We look for the share of Sr replaced by La at which SrCa (CsCl type) has a bulk modulus of 22.2 GPa, within 0.5 GPa. The runs use PBEsol in the unnamed plane-wave code. Runs can be carried out at 0, 25, 50, 75 and 100 % and at no other setting.

First run: 0 %, result 14.6 GPa. The first run, made at the end of the available range, gave too low a value. This leaves the settings on one side only. Of these, 25 % is next, and it yields 17.3 GPa.

From the last two runs, a straight line puts the target near 70 %. Taking the closest setting, 75 %, gives 22.5 GPa. The tolerance is met, so no further run is needed.